This record asks which of 13 crystals that contain chromium has a volume per atom of 13.426 Å³, to within 0.600 Å³. The volume per atom is calculated for one candidate at a time with SevenNet-l3i5 in SevenNet 0.13.0. The candidates and their previously known mean atomic mass are listed here.

```
candidate            mean atomic mass (u)
CrCo2Ge (Heusler)                    60.6
ZrCrAgSe4 (P2/m)                     81.0
TiTa2CrW2 (C2/m)                    138.2
Hf3CrN4 (Pm-3m)                      80.4
CrCoF4 (Cmmm)                        31.2
Sr2CrGeO6 (P-3m1)                    39.6
CrInFeCu (P4mm)                      71.6
CuCrO2 (C2/m)                        36.9
Cr2CN (P-6m2)                        32.5
SrCrCdBiSe6 (F-43m)                  93.5
Cr2CdS4 (spinel)                     49.2
CrWN2 (P-3m1)                        66.0
Cr2MoN3 (P-62c)                      40.3
```

Earlier results for crystals that contain chromium show that those with a higher mean atomic mass mostly have a larger volume per atom, and this guided the choice of candidates.

1. Starting with CuCrO2, the calculated volume per atom is 11.480 Å³.
2. As the result falls short of the target, the next candidate has a higher mean atomic mass. Cr2CdS4 (49.2 u) yields 19.659 Å³.
3. Draw a straight line through the last two results. It reaches the target near a mean atomic mass of 39.8 u. The closest remaining candidate is Sr2CrGeO6 (39.6 u), and it gives 13.058 Å³.

The result lies within the tolerance, which makes this the crystal being looked for.